**The effective hole mass of crystals of space group Cm and selection of a candidate with the target value**

Among 9 crystals of space group Cm, the one with an effective hole mass of 5.973 mₑ, within 0.010 mₑ, was sought. The effective hole mass was calculated for one candidate at a time at the r2SCAN level with the unnamed plane-wave code. Values of the band gap are available from earlier calculations for all candidates and are collected in the following table.

| candidate | band gap (eV) |
|---|---|
| Na4Mg4SbP3 | 0.660 |
| Zn2SnTe2Se | 0.357 |
| Al2B4Sb2As3P | 0.745 |
| AlB2SbAsP | 0.571 |
| MgVPO6 | 2.517 |
| GaCd2AgSeS3 | 1.307 |
| B4AsP3 | 1.217 |
| MgHg5S6 | 0.370 |
| Si2Ge2Sn | 0.469 |

Earlier results for crystals of space group Cm show that those with a larger band gap mostly have a larger effective hole mass. This trend was used to guide the choice of candidates.

The first candidate was Zn2SnTe2Se, for which an effective hole mass of 0.434 mₑ was obtained. As the value was too low, MgVPO6 was taken next because of its larger band gap of 2.517 eV. A value of 5.970 mₑ was obtained. This crystal is therefore the one that was sought, and the search was ended.